Dependence of the volume per atom of KLiTe (P4/nmm) on biaxial strain in the (001) plane

Calculations with PBEsol, performed in SIESTA, are used to determine the biaxial strain in the (001) plane at which KLiTe (P4/nmm) attains a volume per atom of 28.530 Å³, within 0.060 Å³. Runs are restricted to the settings -2, -1, 0, +1 and +2 %.

At 0 %, the first run yields 29.117 Å³. At this stage the result was too high. It is known that stretching a crystal usually gives it more volume. Accordingly, the search moved to -1 %, where the calculated value was 28.798 Å³.

A straight line through the last two runs reaches the target at about -1.8 %. The nearest available setting, -2 %, gives 28.497 Å³. The target of 28.530 Å³ is reached at -2 %, with a value of 28.497 Å³. This completes the search after three runs.